Strain along [11-20] under uniaxial stress as a control on the mean nearest-neighbour distance of Hf2Mo2CN3 (P-6m2)

We ask at which strain along [11-20] under uniaxial stress the mean nearest-neighbour distance of Hf2Mo2CN3 (P-6m2) reaches 2.2147 Å, within 0.0005 Å, and answer this with PET-MAD-S 1.6 calculations in UPET. It should be kept in mind that the calculations were restricted to -3, -1.5, 0, +1.5 and +3 %.

The first run, at 0 %, gives 2.2225 Å. The current value is too high, and the physics offers a clear guide here: stretching a crystal usually moves its atoms apart. Following this, the search turns to −3 %, where the value is 2.2148 Å. The value falls within the tolerance, and the search stops here, having used two runs.